**Finding the biaxial strain in its plane that gives InBiTeSe2 (single layer) a chosen film height**

Which biaxial strain in its plane gives InBiTeSe2 (single layer) a film height of 6.937 Å? We accept any result within 0.010 Å. To find out, we run CHGNet 0.3.0 calculations in the chgnet package. Keep in mind that only a few settings are available. They are -1, -0.5, 0, +0.5 and +1 %.

First we try 0 %. We obtain 6.876 Å. This value is too low. One run does not tell us which way to go. So we make a second run at +0.5 %, which gives 6.804 Å. From the last two runs, a linear estimate gives about −0.42 %. The nearest available setting is −0.5 %. It yields 6.942 Å. That is what we wanted. The target of 6.937 Å is reached within the tolerance, and the search ends after three runs.